At which biaxial strain in the (110) plane does the volume per atom of Ba2HfTiO6 (P4/mmm) reach 13.062 Å³, within 0.030 Å³? LDA calculations in VASP answer this. The set of possible settings consists of -1.6, -0.8, 0, +0.8 and +1.6 % and nothing in between.

At +1.6 %, the first calculation yields 13.511 Å³. We know that stretching a crystal usually gives it more volume. With the current value too high, this points to 0 %, which yields 13.220 Å³. A linear estimate puts the target at about -0.87 %. The closest available setting is -0.8 %, which yields 13.078 Å³. That is close enough to the target 13.062 Å³, and the search ends. It takes three runs in total.